Sought: the biaxial strain in the (0001) plane that gives TiZn2 (P6_3/mmc) a strain normal to the plane of 0.858 % ± 0.200 %. Method: PBEsol. Program: VASP 6.6.1. Calculations are available only at -3, -1.5, +1.5 and +3 %.

The first run, at +1.5 %, gives −0.956 %. It is known that a crystal that is stretched in a plane usually gets thinner across it. As the value so far is too low, the search continued with −1.5 %. The result was 0.951 %. The target is reached at −1.5 % (0.951 %) in two runs. Exactly 0.858 % corresponds, by interpolation between the runs, to about −1.35 %.